**LaAl2BiO6 (I-42m): finding the right strain along [100] under uniaxial stress for a target density**

So for LaAl2BiO6 (I-42m), we're looking for the strain along [100] under uniaxial stress where the density comes out at 7.622 g/cm³, within 0.005 g/cm³. The runs are r2SCAN, done in VASP 6.6.1. The choices are -0.75, 0, +0.75 and +1.5 %. Those are the only settings we can run.

Start with 0 %. It comes out at 7.656 g/cm³. The last value was too high. We know stretching a crystal usually lowers its density. That tells us the side to search. +1.5 % is next, and it gives 7.594 g/cm³.

The straight line through the last two results reaches the target near +0.82 %. So next is +0.75 %, the closest we have. That gives 7.625 g/cm³. That is within the tolerance. We stop here.